## Finding the biaxial strain in the (110) plane that sets the band gap of RbTiCuN2 (P-4m2)

At what biaxial strain in the (110) plane does the band gap of RbTiCuN2 (P-4m2) reach 0.758 eV, to within 0.010 eV? We answer this with calculations using PBE in SIESTA. It should be borne in mind that the atomic positions and cell shapes come from a prior relaxation with PBEsol. We are restricted to the settings -1.6, -0.8, 0, +0.8 and +1.6 %, since runs are possible at these and at no others.

We begin at 0 % and obtain 0.903 eV.

The value is above the target. One run alone does not show the direction to move in, so we try +1.6 % next and obtain 0.764 eV. This is within the tolerance, so the search stops here.